**Screening crystals that contain indium for a specified effective electron mass**

Among 11 crystals that contain indium, an effective electron mass of 0.35 mₑ, within 0.02 mₑ, is sought. Each candidate is calculated in turn with PBE+D3(BJ) in GPAW 26.7.0. All calculations used structures relaxed earlier with PBE.

For each candidate, the band gap from earlier calculations is:

| candidate | structure | band gap (eV) |
|---|---|---|
| AlGaIn2S6 | R3 | 0.656 |
| Al3Ga3In2N8 | P-4 | 1.661 |
| GaIn3O6 | Cm | 1.043 |
| AlIn5P6 | P3m1 | 0.766 |
| Ga3In2P5 | Imm2 | 0.919 |
| Ga3In3As2P4 | Cm | 0.314 |
| SrAlInS4 | Ama2 | 2.721 |
| Na2InAgH4O4 | I-42m | 0.630 |
| Al4GaInB2P8 | Pm | 0.750 |
| Sr2Al3InS8 | Pm | 3.042 |
| AlInSbP | Cm | 0.423 |

Earlier results for crystals that contain indium show that a larger band gap mostly goes with a larger effective electron mass. This guides the choice of candidates.

Starting with AlGaIn2S6 gives an effective electron mass of 0.09 mₑ. The value falls short of the target, so the next candidate has a larger band gap. Al3Ga3In2N8, at 1.661 eV, gives 0.18 mₑ. The result lies below the target, so SrAlInS4 is tried next, as its band gap is larger (2.721 eV). It gives 0.36 mₑ. This meets the target within the tolerance, so the search ends here with this crystal.